This brief searches 16 crystals that contain zinc for an elastic constant C11 of 172.86 GPa within 9.00 GPa. Candidates are calculated one by one with PET-OMAD-S in UPET. Earlier calculations supply the volume per atom for the candidates, tabulated here.

```
candidate           volume per atom (Å³)
Zn4TeSe3 (P-43m)                  23.744
ZnRu2Si (P4/mmm)                  12.694
Zn4Te3Se (P-4m2)                  26.536
ZnCu2SiSe4 (I-42m)                20.731
ZnSiN2 (P-6m2)                     9.959
HgZnTe2 (P3m1)                    31.216
Zn6Te5Se (P-4m2)                  27.029
ZnO (zinc blende)                 11.792
ZnPbSe2 (R-3m)                    22.909
HgZnTe2 (P6_3mc)                  31.226
ZnHgTeSe (R3m)                    28.329
SrZn2AsP (P4mm)                   23.403
ZnHgS2 (P3m1)                     22.090
ZnTe (rock salt)                  22.669
ZrZnH6 (R-3m)                      6.638
ZnCd3Te4 (P-4m2)                  32.619
```

Earlier results for crystals that contain zinc show that those with a larger volume per atom mostly have a lower elastic constant C11, which guides the choice.

First comes ZnHgS2. Its elastic constant C11 is 89.39 GPa.

The last result is too low, so a crystal with a smaller volume per atom comes next: ZnO, at 11.792 Å³. It gives 169.11 GPa.

That matches the target of 172.86 GPa within the tolerance, so this is the crystal looked for, found after two runs.